Among 8 crystals that contain indium, which reaches a Young's modulus of 82.7 GPa to within 4.0 GPa? VASP calculations with PBEsol, one candidate at a time, will tell. The candidates and their mean nearest-neighbour distances, as obtained in earlier calculations:

```json
[
  {"candidate": "ZnIn2O4", "structure": "spinel", "mean nearest-neighbour distance (Å)": 2.07},
  {"candidate": "In4SbAs2P", "structure": "P-42m", "mean nearest-neighbour distance (Å)": 2.62},
  {"candidate": "Ga4InN5", "structure": "I-4", "mean nearest-neighbour distance (Å)": 1.97},
  {"candidate": "In2Se2S", "structure": "Cm", "mean nearest-neighbour distance (Å)": 2.54},
  {"candidate": "TiInAu2", "structure": "Heusler", "mean nearest-neighbour distance (Å)": 2.84},
  {"candidate": "LiIn2Pt", "structure": "Heusler", "mean nearest-neighbour distance (Å)": 2.82},
  {"candidate": "Al2GaInSb4", "structure": "I-42m", "mean nearest-neighbour distance (Å)": 2.67},
  {"candidate": "ScInAg2O4", "structure": "P-3m1", "mean nearest-neighbour distance (Å)": 2.07}
]
```

Guide for the choice: in earlier results for crystals that contain indium, the Young's modulus was mostly lower where the mean nearest-neighbour distance was larger. The calculation for Ga4InN5, the first candidate, yields 235.7 GPa. Too high, so next comes a crystal with a larger mean nearest-neighbour distance: TiInAu2, at 2.84 Å. It gives 69.6 GPa. The linear estimate is a mean nearest-neighbour distance of about 2.77 Å. Of the remaining candidates, LiIn2Pt comes closest with 2.82 Å, and it gives 94.6 GPa. After three runs, the search ends without a match. The results so far and the search rule place the wanted mean nearest-neighbour distance between 2.82 Å and 2.84 Å, but none of the untried candidates falls in that range. The closest result was that of LiIn2Pt, at 94.6 GPa.